Candidates: 12 crystals that contain tungsten. Wanted: a formation energy of −0.27 eV/atom, tolerance 0.03 eV/atom. The formation energy is computed candidate by candidate with PBE+D3(BJ) in VASP.

The following table gives the volume per atom of each candidate. All values come from earlier calculations.

| candidate | volume per atom (Å³) |
|---|---|
| NbWTe4 (P2_1/m) | 24.732 |
| ZrWSe2S2 (Pm) | 20.658 |
| Ta2NbWSe2S6 (Pm) | 19.163 |
| NbWSeS3 (P3m1) | 18.587 |
| TaW2SnS8 (Pmm2) | 18.999 |
| W2SeS3 (Pmc2_1) | 18.047 |
| ReW2MoS8 (Cm) | 17.256 |
| ReWTe3Se (P3m1) | 22.709 |
| WMo3Te2Se3S3 (Pm) | 19.954 |
| HfW3Te3Se5 (Pm) | 22.276 |
| TaWTe3Se (Pm) | 23.800 |
| Nb2W2SeS7 (P3m1) | 18.296 |

Known trend for crystals that contain tungsten: volume per atom and formation energy mostly rise together. The choice of candidates follows this.

1. Candidate 1 is Ta2NbWSe2S6. The calculated formation energy is −1.01 eV/atom.
2. Too low. So the next pick has a larger volume per atom. NbWTe4, with 24.732 Å³, gives −0.25 eV/atom.

This is the crystal the search was for. The search ends.